Target: a density of 4.27 g/cm³ for PrYAl4 (F-43m), to within 0.01 g/cm³. Variable: biaxial strain in the (001) plane. Calculations: MACE-MPA-0, MACE. Calculations are available only at -2, -1, 0, +1 and +2 %.

Run 1: 0 %, result 4.41 g/cm³. The result is too high. The next setting, +1 %, was taken on the side indicated by the fact that stretching a crystal usually lowers its density. It gave 4.34 g/cm³. The straight line through the previous two results meets the target at roughly +2.0 %, so the next run is at +2 %, the closest setting available. It gives 4.27 g/cm³. The deviation from the target 4.27 g/cm³ is within the tolerance, so the search stops here.

The following table lists all runs, ordered by time of execution.

```
strain (%),density (g/cm³)
0,4.41
1,4.34
2,4.27
```